At which pressure does the change in volume per atom of Cd5TeSeS3 (Imm2) come to -6.33 %, within 0.40 %? I settle this with PET-MAD-S 1.6 calculations in UPET. The protocol allows runs at 2, 4, 6 and 8 GPa and at no other settings.

My first calculation is at 6 GPa, with a result of -8.94 %. This is too low. With only one run, I cannot tell which way to go, so I try 2 GPa next. It gives -3.48 %.

The linear estimate from the last two runs is about 4.1 GPa. The closest setting is 4 GPa. It gives -6.41 %. This meets the target of -6.33 %: at 4 GPa, the value is -6.41 %. The search took three runs.